Adjustment of the mean nearest-neighbour distance of Ta2NbMoP4 (P3m1) by variation of the biaxial strain in the (0001) plane

Sought is the biaxial strain in the (0001) plane at which Ta2NbMoP4 (P3m1) has a mean nearest-neighbour distance of 2.5008 Å (within 0.0020 Å). Calculations with PBEsol in GPAW are used for this. No settings other than 0, +1.5, +3 and +4.5 % are accessible for the runs.

A first run at +4.5 % gives 2.5241 Å. Because stretching a crystal usually moves its atoms apart, a value that is too high indicates on which side the next setting should lie. The setting +3 % was taken and yielded 2.5128 Å. A straight line through the last two runs reaches the target at about +1.4 %. The nearest available setting, +1.5 %, gives 2.5020 Å. With this, the target of 2.5008 Å is met within the tolerance, and the search is ended.